### Screening crystals that contain titanium for a target maximum zone-centre phonon frequency without LO shift

Which of 10 crystals that contain titanium has a maximum zone-centre phonon frequency without LO shift of 309.6 cm⁻¹, within 20.0 cm⁻¹? To answer this, the maximum zone-centre phonon frequency without LO shift of one candidate after another is calculated with HSE06 in the unnamed code. The table below gives the volume per atom of each candidate, taken from earlier calculations.

| candidate | structure | volume per atom (Å³) |
|---|---|---|
| TiSe | WC type | 16.676 |
| Ti3N | P6_322 | 13.563 |
| TiAu4 | I4/m | 16.893 |
| KBaTi2O6 | Fm-3m | 12.334 |
| Ti2TaMo3 | P4/mmm | 15.874 |
| Ti2VC3 | P-3m1 | 9.492 |
| Ti2NiMo | P4/mmm | 14.559 |
| Ti3TaGe2 | I4mm | 16.042 |
| TiCu3 | Fm-3m | 12.909 |
| TiAl5Rh | P4/mmm | 15.919 |

Among crystals that contain titanium, a larger volume per atom has mostly gone together with a lower maximum zone-centre phonon frequency without LO shift in earlier results, and the search uses this as a guide. The search starts with Ti3N. Its calculated maximum zone-centre phonon frequency without LO shift is 596.8 cm⁻¹. The result lies above the target, so the next choice is TiAu4, with a larger volume per atom of 16.893 Å³. This gives 210.6 cm⁻¹. Joining the last two results with a straight line points to a volume per atom of about 16.039 Å³. Among those still untried, Ti3TaGe2 (16.042 Å³) is nearest, and its result is 392.2 cm⁻¹. A straight line through the last two results puts the target at a volume per atom of about 16.429 Å³. Of the crystals left, TiSe comes nearest (16.676 Å³), and it gives 300.6 cm⁻¹. The result falls within the tolerance, so this crystal is the one sought, found after four runs.